# Search among crystals of space group I4/mmm for a target elastic constant C44

Search over 11 crystals of space group I4/mmm for an elastic constant C44 of 79.56 GPa, to within 3.00 GPa. Calculations: MACE-MPA-0+D3(BJ) in MACE, one crystal at a time. The candidates and their formation energies, known from earlier runs:

| candidate | formation energy (eV/atom) |
|---|---|
| Cs2RbI3 | -1.802 |
| Li2NiH4 | -0.326 |
| Mg3Zn2Se5 | -0.980 |
| La2ZnO4 | -2.989 |
| Li2PtH4 | -0.495 |
| InO | -1.446 |
| LiAuO | -1.080 |
| Na4BrCl3 | -1.981 |
| Sr2Ca2As2O | -1.651 |
| Sr2SiO4 | -3.099 |
| BaLi2Ta2O7 | -2.983 |

Guide for the search: among crystals of space group I4/mmm, the formation energy and the elastic constant C44 have mostly moved in opposite directions in earlier results, a higher formation energy going with a lower elastic constant C44.

Started with InO. Its elastic constant C44 comes out at 16.93 GPa. Going to a lower formation energy because the value is too low: Sr2SiO4, formation energy -3.099 eV/atom, result 78.58 GPa. This is the crystal sought (target 79.56 GPa). Search stopped after two runs.